Which thickness of a film with (11-20) faces gives MgO (wurtzite) a band gap of 4.37 eV, to within 0.02 eV? This is determined by calculations with HSE06@PBE in GPAW. Before these calculations, all structures were relaxed with PBEsol. The choice of setting is restricted to 5, 6.6, 8.3 and 9.9 Å.

Run 1, at 8.3 Å: 4.69 eV.

Since one run cannot show the direction, and the value is above the target, the next run is at 6.6 Å. It yields 4.67 eV.

Moving further the same way, to 5 Å, gives 4.37 eV.

This meets the target: 5 Å gives 4.37 eV.

All runs from the text above, in order of execution, are collected in the table below.

| thickness (Å) | band gap (eV) |
|---|---|
| 8.3 | 4.69 |
| 6.6 | 4.67 |
| 5 | 4.37 |